Searching films that contain nitrogen for a target work function

In this example we had 11 films that contain nitrogen and wanted to find one with a work function of 2.919 eV, within 0.050 eV. We calculated the work function with PBEsol in the unnamed code, one candidate at a time. For each candidate, the mean nearest-neighbour distance was available from earlier calculations, and we gathered these values into the table below.

```
candidate	crystal structure	film	mean nearest-neighbour distance (Å)
Nb2V2CN3(100)	Imm2	4.3 Å	2.00
HfNbCN(11-20)	R3m	9.5 Å	2.14
AcN(10-10)	wurtzite	14.7 Å	2.44
Zr2Hf2CN3(11-20)	R3m	8.1 Å	2.17
HfTi2N3(10-10)	P-3m1	10.6 Å	2.04
YAl2N3(100)	P2_1/m	16.7 Å	2.00
WN(11-20)	WC type	5.7 Å	2.09
Hf3CN2(001)	Immm	14.5 Å	2.22
NbMoN2(11-20)	P-6m2	8.7 Å	2.10
Ti4MoN5(100)	C2/m	12.9 Å	2.01
YNbN2(11-20)	P6_3/mmc	7.9 Å	2.14
```

Among films that contain nitrogen, a larger mean nearest-neighbour distance had mostly gone together with a smaller work function in earlier results. This pattern helped us decide which candidate to try.

As the first candidate we took AcN(10-10). The result was 1.903 eV.

Too low. We moved to a crystal with a smaller mean nearest-neighbour distance and chose Hf3CN2(001), at 2.22 Å. Its result was 2.903 eV.

This was the crystal we had been looking for, so the search stopped here.